Si6SnC7 (R3m): finding the biaxial strain in the (0001) plane that gives a target mean nearest-neighbour distance

Using r2SCAN in VASP 6.6.1, we searched for the biaxial strain in the (0001) plane at which Si6SnC7 (R3m) has a mean nearest-neighbour distance of 1.896 Å, within 0.001 Å. Only 0, +1, +2 and +3 % are available as settings for the runs.

Starting at 0 %, we obtain 1.893 Å.

It is known that stretching a crystal usually moves its atoms apart. The result so far was too low, so the next setting was +1 %. This gave 1.896 Å.

This is within the tolerance, and the search ends.